This search fixes the pressure for which ThCr2Ge2 (I4/mmm) reaches a lattice parameter c of 10.582 Å, give or take 0.002 Å. Calculations: MACE-MPA-0, MACE. We can run the calculations only at 0, 2.5, 5 and 7.5 GPa.

Starting point 0 GPa. Result: 10.610 Å. The value so far is too high. Since pressure usually shortens the lattice parameters, the next run moves to 2.5 GPa, which gives 10.586 Å. The last step goes the right way but not far enough. We move on to 7.5 GPa and get 10.573 Å. From the last two runs a straight line gives roughly 4.0 GPa. We take 5 GPa as the nearest setting. Result: 10.577 Å. The target of 10.582 Å lies between the results for 2.5 GPa and 5 GPa, which are neighbouring settings, but neither result falls within the tolerance. The closest is 2.5 GPa, with 10.586 Å. A straight line between the two results reaches the target at about 3.6 GPa. The search ends without a match.